A target formation energy among crystals of space group P-3m1

We seek, among 12 crystals of space group P-3m1, a crystal whose formation energy equals -0.81 eV/atom to within 0.10 eV/atom. Each candidate is computed in turn with PBEsol in the unnamed code.

From earlier calculations, the mean nearest-neighbour distance of every candidate is already known and is given in the following table.

```
candidate  mean nearest-neighbour distance (Å)
TiNbC2                                   2.222
TiSi3O8                                  1.647
PdPt2Sn6                                 2.784
Cd3SeS2                                  2.725
Cu3Pt2                                   2.460
SrCd2Sb2                                 2.958
CaAl2Ge2                                 2.629
YScAl2O6                                 1.920
LaYV2O6                                  2.031
Sr2CrGeO6                                2.071
Nb4Al2CN                                 2.333
YSc2N3                                   2.285
```

For crystals of space group P-3m1, earlier results show that a larger mean nearest-neighbour distance mostly goes with a higher formation energy. This trend guides the choice of the next candidate.

The calculation for Cu3Pt2 comes first and returns 0.16 eV/atom. Next is TiNbC2, whose mean nearest-neighbour distance of 2.222 Å is smaller. Its result is -0.37 eV/atom. A straight line through the last two results puts the target at a mean nearest-neighbour distance of about 2.024 Å. Closest among those left is LaYV2O6 (2.031 Å), which gives -2.80 eV/atom. Next is Sr2CrGeO6, whose mean nearest-neighbour distance of 2.071 Å is larger. Its result is -2.26 eV/atom. Combining the completed calculations with the search criterion places the mean nearest-neighbour distance of the sought crystal between 2.071 Å and 2.222 Å. None of the untested candidates lies within this window. Among the crystals computed so far, TiNbC2 came closest, with -0.37 eV/atom.